The aim was to find the biaxial strain in the (100) plane at which the minimum direct gap of GeSnO4 (I-4m2) reached 2.485 eV, within 0.030 eV. Each run was a PBEsol calculation in Quantum ESPRESSO. The settings open to the runs were limited to -4.5, -3, -1.5 and 0 %.

The first calculation was done at 0 % and gave 1.879 eV. Starting from an extreme setting gave a value that was too low. With every remaining setting on one side, -1.5 % was tried next, and the result was 2.092 eV. From the last two runs, a linear estimate placed the target near -4.3 %. The closest setting that could be used was -4.5 %, where the value was 2.496 eV. This met the target within the tolerance. In all, three runs were made.